We are looking for a crystal among 13 crystals that contain tin whose band gap is 0.966 eV, to within 0.100 eV. Each candidate is calculated with PBE in GPAW, one after the other. We start from the volume per atom of each candidate, which earlier calculations provide:

| candidate | volume per atom (Å³) |
|---|---|
| Si2Ge3Sn3 (P3m1) | 27.285 |
| SiGe2Sn (Pmm2) | 25.878 |
| YMn6Ge4Sn2 (P-6m2) | 15.713 |
| GeSn3O8 (Pmmm) | 11.831 |
| Si5SnC6 (Pm) | 11.422 |
| SnAs2S4 (Pnma) | 23.456 |
| SrCaSn2O6 (Fm-3m) | 13.569 |
| GeSnPb4C2 (P3m1) | 26.071 |
| FeCo2SnC (P4/mmm) | 11.491 |
| Si5Ge8Sn3 (Pmm2) | 24.770 |
| Mg2TiSnO6 (P4mm) | 13.637 |
| Sr2TiSnO6 (Amm2) | 13.161 |
| SiSn3O8 (C2/m) | 11.281 |

Among crystals that contain tin, a larger volume per atom has mostly gone together with a smaller band gap in earlier results. That trend helps decide which candidate to try next.

We started with GeSnPb4C2, which gives 0.000 eV.

The result is below the target, which points to a crystal with a smaller volume per atom. Next is YMn6Ge4Sn2 (15.713 Å³), giving 0.000 eV.

Too low. We therefore moved to a smaller volume per atom and took SiSn3O8, with 11.281 Å³. It yields 1.060 eV.

This crystal is the one we were looking for, so the search stops here.